Sought here is the biaxial strain in the (001) plane at which Sn4Se3S5 (Cm) attains a band gap of 1.14 eV, within 0.01 eV, as calculated with HSE06@PBE in GPAW. All calculations use structures relaxed beforehand with PBEsol. For this search, the permitted settings are -2.4, -1.6, -0.8 and 0 % and no others.

The search begins at 0 %, which gives 1.24 eV.

A value that is too high, from a first run at an extreme setting, leaves settings on one side only. Next in line was -0.8 %, which gave 1.14 eV.

With 1.14 eV at -0.8 %, the target of 1.14 eV is met after two runs.